The question is at which number of layers the minimum direct gap of Sn2SeS3 (Pm) reaches 0.718 eV, within 0.010 eV. We answer it with LDA calculations in GPAW. All structures come from a preceding relaxation carried out with PBE+D3(BJ). In this protocol, the allowed settings are fixed to 1, 2, 3 and 4 layers. Intermediate settings cannot be run.

At 1 layer, the first calculation gives 0.998 eV. Because the opening run was made at an extreme setting and already gave a value that is too high, the search can only move in one direction. We continue with 2 layers, which yields 0.846 eV. The direction was right, but the step was too short. The next run is at 3 layers, further on. It gives 0.783 eV. Right direction, not far enough. A run at 4 layers gives 0.717 eV. With this, the target of 0.718 eV is met within the tolerance, and the search stops.